**Finding a chosen elastic constant C33 among crystals of space group I4/mcm**

Here the question is which of 14 crystals of space group I4/mcm gives an elastic constant C33 of 492 GPa. A deviation of 10 GPa is allowed. The elastic constant C33 is calculated candidate by candidate, using PET-OMAD-S in UPET 0.3.1.

The table below shows the volume per atom for each candidate. These values come from earlier calculations.

| candidate | volume per atom (Å³) |
|---|---|
| Ta2Si | 15.816 |
| KBrF4 | 17.777 |
| AlPt3 | 14.512 |
| Nb5Sn3 | 19.029 |
| BaZrO3 | 14.616 |
| KHF2 | 13.362 |
| HfV4Si3 | 13.793 |
| Ta2Be | 14.455 |
| K4PbTe3 | 35.423 |
| KInTe2 | 33.274 |
| Mn2B | 8.495 |
| Ni2B | 8.489 |
| InAgI2 | 31.266 |
| Ta2Rh | 16.642 |

Among crystals of space group I4/mcm, a larger volume per atom mostly goes with a lower elastic constant C33. Earlier results show this. We use it to pick the next candidate. Start with K4PbTe3. The calculation gives 22 GPa. The value falls short. So the search moves to a smaller volume per atom. Next is Mn2B, with 8.495 Å³. It yields 497 GPa. This is the crystal we were looking for.